The question is at which pressure the transverse speed of sound of Pb (fcc) reaches 1.106 km/s, within 0.008 km/s. We answer it with PBEsol calculations in VASP. Only the settings 0, 1, 2 and 4 GPa can be used here, so any value in between has to be judged from these runs.

At 0 GPa, the result is 1.040 km/s. Starting from an extreme setting, the first result was too low. Settings on that side are exhausted by definition, so we move inward to 1 GPa. The result there is 1.065 km/s.

A straight line through the last two runs reaches the target at about 2.6 GPa. The nearest available setting is 2 GPa, which gives 1.088 km/s. The direction was right, but the step was too short. The next run, further on at 4 GPa, gives 1.127 km/s. No setting meets the tolerance. The target of 1.106 km/s lies between the results for 2 GPa and 4 GPa, which are neighbours among the available settings, but neither is close enough. The closest is 2 GPa, at 1.088 km/s. A straight line between the two results reaches the target at about 2.9 GPa.